Using SevenNet-l3i5+D3(BJ) in SevenNet, we calculate the density of 11 crystals that contain nitrogen one after the other until one of them comes within 0.2 g/cm³ of 5.2 g/cm³. Below are the candidates together with their known mean atomic mass.

```
candidate         mean atomic mass (u)
NbNO (I4_1md)                     41.0
ZnGeN2 (Pna2_1)                   41.5
RbN3 (R-3m)                       31.9
YAlN2 (P3m1)                      36.0
Ta3SbN4O4 (Cm)                    65.4
HfTiSi2N4O2 (P1)                  37.1
RbN3 (P4/mmm)                     31.9
Ge5SnN8 (R-3m)                    42.4
KN3 (R-3m)                        20.3
Al5InN6 (R3)                      27.8
BN (wurtzite)                     12.4
```

Earlier results suggest a useful rule for crystals that contain nitrogen: those with a higher mean atomic mass mostly have a higher density. The search followed this rule.

First we calculate Ge5SnN8 and obtain 6.6 g/cm³. The result is above the target. We therefore pick RbN3 (P4/mmm), whose mean atomic mass is lower at 31.9 u, and obtain 2.7 g/cm³. A straight-line estimate through the latest two results gives a mean atomic mass of about 38.6 u. Of the candidates not yet calculated, HfTiSi2N4O2 lies nearest, at 37.1 u, and yields 4.6 g/cm³. A linear estimate from the last two results gives a mean atomic mass of about 38.7 u. The closest remaining candidate is NbNO, at 41.0 u. It gives 5.1 g/cm³. This is within the tolerance of the target value, so this crystal is the one we wanted and no further candidates need to be checked.